## Matching a set density of states near the Fermi level among crystals that contain cobalt

This search covers 16 crystals that contain cobalt. It seeks a density of states near the Fermi level of 0.61 states/eV per atom (tolerance 0.04 states/eV per atom) and calculates it with PBE in VASP 6.6.1 for one candidate at a time.

Candidates and their volume per atom, known from earlier calculations:

<table>
<tr><th>candidate</th><th>volume per atom (Å³)</th></tr>
<tr><td>MnFeCo2 (P4/mmm)</td><td>11.7</td></tr>
<tr><td>CoNi2Ge6 (P-3m1)</td><td>15.6</td></tr>
<tr><td>CoNiSn2 (Pnnm)</td><td>17.4</td></tr>
<tr><td>CoCu2AuSn4 (P3m1)</td><td>19.6</td></tr>
<tr><td>HfVCo4Si4 (Cmmm)</td><td>13.0</td></tr>
<tr><td>CoNiSi2Bi2 (R3m)</td><td>19.0</td></tr>
<tr><td>AlCoRuGe (P4mm)</td><td>12.9</td></tr>
<tr><td>Al3CoAg2 (P3m1)</td><td>15.4</td></tr>
<tr><td>Fe7Co (C2/m)</td><td>11.5</td></tr>
<tr><td>CoCuPt2 (P-6m2)</td><td>13.8</td></tr>
<tr><td>ZnCo3C (Pm-3m)</td><td>10.4</td></tr>
<tr><td>MnFeCo2 (Cmm2)</td><td>11.3</td></tr>
<tr><td>LaCoAsO (P4/nmm)</td><td>17.4</td></tr>
<tr><td>Ti2CoCu3W2 (I4mm)</td><td>14.0</td></tr>
<tr><td>CoPdPt (P3m1)</td><td>14.2</td></tr>
<tr><td>CoO (rock salt)</td><td>9.5</td></tr>
</table>

Earlier results for crystals that contain cobalt show that those with a larger volume per atom mostly have a lower density of states near the Fermi level. This guides the choice here. CoNiSi2Bi2 is run first and yields 0.53 states/eV per atom. That is too low, so a crystal with a smaller volume per atom is next: CoNiSn2, at 17.4 Å³. It gives 0.61 states/eV per atom. This is the crystal the search was for, and no further candidate is checked.